Finding the pressure that gives Ru (hcp) its wanted mean nearest-neighbour distance

For Ru (hcp), we search for the pressure that yields a mean nearest-neighbour distance of 2.6373 Å within 0.0009 Å, running vdW-DF-cx calculations in Quantum ESPRESSO. Only the settings 0, 2, 4 and 8 GPa enter the calculations, so the answer must come from among them.

At 4 GPa, the first calculation yields 2.6278 Å. The value so far is too low. Since pressure usually brings the atoms closer together, the search moves to 2 GPa, which gives 2.6325 Å. Drawing a straight line through the two latest results puts the target near 0.0 GPa. At 0 GPa, the closest setting on offer, the result is 2.6374 Å. The value now falls within the tolerance, which ends the search after three runs.